This entry looks for the biaxial strain in the (100) plane at which ZrHf3Se8 (P2/m) has a density of 7.014 g/cm³, within 0.010 g/cm³. The runs use PBE+D3(BJ) in VASP. Runs are available only at -0.75, 0, +0.75 and +1.5 %.

The search starts at 0 %. The result there is 7.183 g/cm³. The value so far is too high. It is known that stretching a crystal usually lowers its density. The next setting is therefore +0.75 %. It gives 7.102 g/cm³. The last two points, joined by a straight line, meet the target at about +1.56 %. The closest setting on offer is +1.5 %. There the value is 7.020 g/cm³. This lies close enough to the target of 7.014 g/cm³. The search stops after three runs.